A crystal with the wanted mean nearest-neighbour distance among crystals that contain bismuth

The aim is to find, among 10 crystals that contain bismuth, one with a mean nearest-neighbour distance of 3.21 Å, within 0.04 Å. We calculate the mean nearest-neighbour distance for one candidate at a time with LAK in VASP. For each candidate, the mean atomic mass is already available:

```json
[
  {"candidate": "La2AlBiO6 (P4/mmm)", "mean atomic mass (u)": 61.0},
  {"candidate": "BiTe (rock salt)", "mean atomic mass (u)": 168.3},
  {"candidate": "SnPbBiSbCl2O4 (Amm2)", "mean atomic mass (u)": 79.2},
  {"candidate": "AlPb2BiO6 (P4/mmm)", "mean atomic mass (u)": 74.6},
  {"candidate": "ZnBiAsSe (R3m)", "mean atomic mass (u)": 107.1},
  {"candidate": "BiPO4 (Cmcm)", "mean atomic mass (u)": 50.7},
  {"candidate": "AgBiO2 (R-3m)", "mean atomic mass (u)": 87.2},
  {"candidate": "AlInBi2 (P-4m2)", "mean atomic mass (u)": 139.9},
  {"candidate": "YBi2 (Cmce)", "mean atomic mass (u)": 169.0},
  {"candidate": "Zr5Bi3Sb (P6_3/mcm)", "mean atomic mass (u)": 133.9}
]
```

Since earlier results for crystals that contain bismuth show a higher mean atomic mass mostly going with a larger mean nearest-neighbour distance, the search follows that pattern when choosing candidates.

1. We start with AgBiO2, which gives 2.18 Å.
2. That is too low, so next comes a crystal with a higher mean atomic mass: YBi2, at 169.0 u. It gives 3.19 Å.

That fits, so the search stops with this crystal.